Our question concerns NaAuTe (P6_3/mmc): for which strain along [0001] under uniaxial stress is its volume per atom equal to 28.42 Å³, within a tolerance of 0.02 Å³? We answer it by calculation, using SIESTA 5.4.2 with vdW-DF. The calculations can be carried out only at the following settings: -1, -0.5, 0, +0.5 and +1 %.

We begin at 0 % and obtain 28.25 Å³. Our result is too low, and we use what is known to decide the next step. As stretching a crystal usually gives it more volume, the appropriate setting is +1 %. With it we obtain 28.49 Å³.

If we draw a straight line through the last two runs, it meets the target at roughly +0.71 %. We therefore take the nearest available setting, +0.5 %, and obtain 28.37 Å³. At this stage we have tried the neighbouring settings +0.5 % and +1 %. The target of 28.42 Å³ lies between their results, but neither falls within the tolerance, so the search stops here. The nearest result belongs to +0.5 % and equals 28.37 Å³. A linear estimate places the target at roughly +0.71 %.